# Strain along [001] under uniaxial stress needed for a chosen mean nearest-neighbour distance in Si7Ge8C (Cm)

I look for the strain along [001] under uniaxial stress that gives Si7Ge8C (Cm) a mean nearest-neighbour distance of 2.2986 Å, within 0.0005 Å. Method: PET-OMat-S, run in UPET. The available settings are -2.4, -1.6, -0.8 and 0 %, and nothing in between.

I begin with -0.8 % and get 2.2954 Å.
Current result: too low. Because stretching a crystal usually moves its atoms apart, the next setting is 0 %. It gives 2.2983 Å.
This result is within the tolerance, so no further runs are needed.